To identify a crystal with a volume per atom of 16.749 Å³ (tolerance 0.600 Å³) among 10 crystals that contain arsenic, candidates were calculated sequentially with PBE in VASP 6.6.1.

The table below gives the mean atomic mass for each candidate.

```json
[
  {"candidate": "HgGeBiAs", "structure": "R3m", "mean atomic mass (u)": 139.28},
  {"candidate": "Al2Ga2AsP3", "structure": "Cm", "mean atomic mass (u)": 45.16},
  {"candidate": "Ga2In2SbAs3", "structure": "R3m", "mean atomic mass (u)": 89.45},
  {"candidate": "TaNi4As2", "structure": "P4_2/mnm", "mean atomic mass (u)": 80.80},
  {"candidate": "AlGaIn8As8P2", "structure": "Pm", "mean atomic mass (u)": 83.83},
  {"candidate": "AlGaIn2SbAs3", "structure": "R3m", "mean atomic mass (u)": 84.11},
  {"candidate": "Ba3Hf3Al2As2", "structure": "P-4m2", "mean atomic mass (u)": 115.13},
  {"candidate": "Li2NiAs2", "structure": "Cmcm", "mean atomic mass (u)": 44.48},
  {"candidate": "ScGaInAs3", "structure": "P3m1", "mean atomic mass (u)": 75.71},
  {"candidate": "Ti4CrAs", "structure": "P4/mcc", "mean atomic mass (u)": 53.06}
]
```

Earlier results for crystals that contain arsenic show that those with a higher mean atomic mass mostly have a larger volume per atom. This guides the choice of candidates. For Al2Ga2AsP3, the first candidate, the calculated volume per atom is 21.516 Å³. Since the value is above the target, Li2NiAs2 is chosen next for its lower mean atomic mass of 44.48 u. It yields 16.827 Å³. With this result the target of 16.749 Å³ is met. This is the crystal sought.